The question here is at which share of Ga replaced by Al the density of ZnGa4CdO8 (F-43m) reaches 6.0 g/cm³, within 0.1 g/cm³. Calculations with PBEsol in VASP 6.6.1 are used to answer it. Calculations are available only at the following settings: 0, 25, 50, 75 and 100 %.

We begin at 75 % and obtain 5.3 g/cm³. This is too low, and from one run alone we cannot tell which way to go. A second run at 100 % gives 4.9 g/cm³. From a linear estimate based on the last two runs, the target should be reached near 31 %. The closest setting we can use is 25 %, and it yields 6.0 g/cm³. The result lies within the tolerance of the target value, so no further runs are needed.